### MnIr (P4/mmm): finding the biaxial strain in the (001) plane that gives a chosen in-plane stress

We seek the biaxial strain in the (001) plane at which the in-plane stress of MnIr (P4/mmm) comes to 6.90 GPa, within 0.90 GPa. Each run is a calculation with SCAN in VASP. Calculations can be run only at the settings -2.4, -1.2, +1.2 and +2.4 %.

Starting at +1.2 %, we obtain 3.94 GPa.

The current value is too low. Since more stretching needs more tensile stress, the setting should move accordingly. The next run uses +2.4 %. Its value is 7.35 GPa. With this result the target is met within the tolerance. In total the search took two runs.